For HfAl (WC type), we seek the strain along [1-100] under uniaxial stress that yields a density of 8.688 g/cm³ to within 0.006 g/cm³, by means of PET-OMat-S calculations in UPET 0.3.1. No settings other than -2, -1, 0, +1 and +2 % were included in the calculations.

An initial run at -2 % yields 8.756 g/cm³. The result to date is too high. It is established that stretching a crystal usually lowers its density, so the search continues with 0 %, for which a value of 8.690 g/cm³ is obtained. The target of 8.688 g/cm³ is reached at 0 %, where the value is 8.690 g/cm³. In total, two runs were needed.